## Finding the biaxial strain in the (010) plane at which FeB2 (Pnma) reaches a target minimum optical phonon frequency

The question is which biaxial strain in the (010) plane gives FeB2 (Pnma) a minimum optical phonon frequency of 219.8 cm⁻¹, with a tolerance of 0.8 cm⁻¹. PET-OMat-S+D3(BJ) calculations in UPET 0.3.1 settle it. The choice is limited to -2, -1, 0, +1 and +2 %, since calculations are possible at these settings and at no others.

At 0 %, the first calculation gives 222.1 cm⁻¹.

The value is too high. One run gives no direction, so the next run is at +2 %, giving 217.8 cm⁻¹.

Drawing a straight line through the last two results puts the target near +1.1 %. The run at +1 %, the nearest setting, gives 219.9 cm⁻¹.

That result is within the tolerance, and the search stops after three runs.